## Screening single layers that contain selenium for a chosen effective hole mass

Out of 9 single layers that contain selenium, which one has an effective hole mass of 0.68 mₑ within 0.02 mₑ? Candidates are calculated one at a time with PBE+D3(BJ) in GPAW to answer this. Here are the values of band gap for the candidates, all from earlier calculations:

| candidate | band gap (eV) |
|---|---|
| Hf2SeS3 | 0.8 |
| WMoSe3S | 1.5 |
| Zr2Hf2Se3S5 | 0.6 |
| GaSe | 2.1 |
| Ta2Se5 | 0.8 |
| Bi2SeS2 | 1.0 |
| In4TeSeS2 | 1.4 |
| Hf2SnSe3S3 | 0.4 |
| Bi2Se3 | 0.9 |

Among single layers that contain selenium, earlier results indicate that a larger band gap usually goes with a larger effective hole mass. That trend is used to guide the search.

The first candidate is Hf2SnSe3S3, and its effective hole mass comes out at 0.23 mₑ.

That is too low, so the next candidate should have a band gap that is larger: Zr2Hf2Se3S5, with 0.6 eV. It gives 0.20 mₑ.

This is a step away from the target for Zr2Hf2Se3S5, which the rule of thumb did not predict, so the band gap is not the whole story. The search continues with the remaining candidates. As the result lies below the target, the search continues with Bi2Se3, where the band gap is larger at 0.9 eV, and obtains 0.69 mₑ.

This is the one we were after, which ends the search after three runs.